Matching a wanted density within crystals that contain phosphorus

Using GPAW with LDA, we calculate the density of 12 crystals that contain phosphorus one by one until one comes to 5.74 g/cm³, within 0.09 g/cm³.

The table below lists the mean atomic mass of each candidate, which is already known:

<table>
<tr><th>candidate</th><th>mean atomic mass (u)</th></tr>
<tr><td>Al2PN (P3m1)</td><td>24.74</td></tr>
<tr><td>Al3InAs3P (Pm)</td><td>56.44</td></tr>
<tr><td>GaAlP2 (Pmn2_1)</td><td>39.66</td></tr>
<tr><td>AlGa2InP4 (P-4m2)</td><td>50.64</td></tr>
<tr><td>ZnInPS (R3m)</td><td>60.81</td></tr>
<tr><td>Al2SbP (P-4m2)</td><td>51.67</td></tr>
<tr><td>AlP2N3 (P-3m1)</td><td>21.83</td></tr>
<tr><td>In3SbP2 (I-4m2)</td><td>88.03</td></tr>
<tr><td>Al2AsP (P-4m2)</td><td>39.96</td></tr>
<tr><td>Ga5As4P (Imm2)</td><td>67.93</td></tr>
<tr><td>In3Sb2P (Imm2)</td><td>103.16</td></tr>
<tr><td>Zn2SiGeP4 (I-4)</td><td>44.42</td></tr>
</table>

The choice is guided by earlier results for crystals that contain phosphorus: where the mean atomic mass is higher, the density is mostly higher as well.

Starting with Al2AsP, we obtain 3.13 g/cm³.

To raise the value, the next candidate has a higher mean atomic mass. This is In3Sb2P at 103.16 u, giving 5.69 g/cm³.

With this, the crystal that was looked for is found.